Here the task is to find which share of Zn replaced by Hg gives ZnCd3S4 (Cm) an effective hole mass of 0.354 mₑ, within 0.006 mₑ, and r2SCAN+D4 calculations in VASP 6.6.1 do the work. All crystal structures had been relaxed with r2SCAN before these calculations were run. Now, runs can be done at 0, 33.3, 66.7 and 100 %, but not at any other setting.

The first run is at 0 %, and it comes out at 0.428 mₑ. The first run lay at the limit of the available settings, and its value is too high. Of the settings left, 66.7 % is taken next. The result is 0.357 mₑ. That is close enough, and with two runs made the search is finished.